This section searches 11 crystals that contain lanthanum for one whose density of states near the Fermi level is 1.3 states/eV per atom, within 0.1 states/eV per atom. Each candidate is calculated in turn with PBEsol in Quantum ESPRESSO. Structural relaxation had been done earlier, with PBE. The candidates are listed below together with their known mean atomic masses.

| candidate | structure | mean atomic mass (u) |
|---|---|---|
| La2CoO4 | I4/mmm | 57 |
| La2TiRuO6 | P4/mmm | 52 |
| La3InSi | Pm-3m | 112 |
| La3Sn | Cu3Au type | 134 |
| La2TiFeO6 | P4/mmm | 48 |
| LaPd2Si2 | I4/mmm | 82 |
| LaTiAl2O6 | P4/mmm | 34 |
| LaRhSi3 | I4mm | 65 |
| LaFeO3 | cubic perovskite | 49 |
| La2AlCo2As | P4mm | 83 |
| LaRu3Si2 | P6/mmm | 83 |

In earlier results for crystals that contain lanthanum, a higher density of states near the Fermi level is mostly found together with a higher mean atomic mass. This helps in picking the next candidate.

Starting with La2TiRuO6, the calculation gives 0.3 states/eV per atom. With the value too low, a candidate with a higher mean atomic mass follows. La3Sn, whose mean atomic mass is 134 u, gives 1.3 states/eV per atom. The crystal therefore meets the condition, and no further candidates need to be checked.